### Which pressure gives YB2 (P6/mmm) the wanted elastic constant C33

Here is how I found the pressure at which YB2 (P6/mmm) has an elastic constant C33 of 370 GPa, to within 3 GPa. All runs were done with PET-OMAD-S in UPET. Runs are possible only at 0, 4, 8 and 12 GPa, so that is the set of settings to choose from.

The first run, at 0 GPa, gave 313 GPa.

Because the run at the end of the range already gave too low a value, the remaining candidates all lay on one side of it. Of those, 4 GPa was next, and it gave 325 GPa.

The value moved toward the target without reaching it, so the next run was at 8 GPa, further in the same direction, and came out at 340 GPa.

Going on in the same direction, to 12 GPa, seemed the natural next step, since the last one had not gone far enough. The result there was 370 GPa.

Since this lies within the tolerance, the search was complete after four runs.

Below is the full list of those runs, kept in the order in which they were made.

```
pressure (GPa)  C33 (GPa)
0                     313
4                     325
8                     340
12                    370
```